Finding a target lattice parameter b for Ta3AlCo8 (C2/m) by varying the share of Ta replaced by Nb

Here we search for the share of Ta replaced by Nb that gives Ta3AlCo8 (C2/m) a lattice parameter b of 5.3438 Å, with a tolerance of 0.0005 Å, by running PBE calculations in VASP 6.6.1. Runs are available at 0, 33.3, 66.7 and 100 % and at no other settings.

The first run, at 100 %, gives 5.3334 Å. The value from the first run, made at the end of the range, is too low. The remaining settings all lie on one side, so 33.3 % comes next. It yields 5.3349 Å. Since the last step helped but fell short, the next run is at 0 %, further along. It gives 5.3438 Å. This lies within the tolerance, so we are done.

The runs described so far are summarised below, in the order in which they were done.

```
share replaced (%),b (Å)
100,5.3334
33.3,5.3349
0,5.3438
```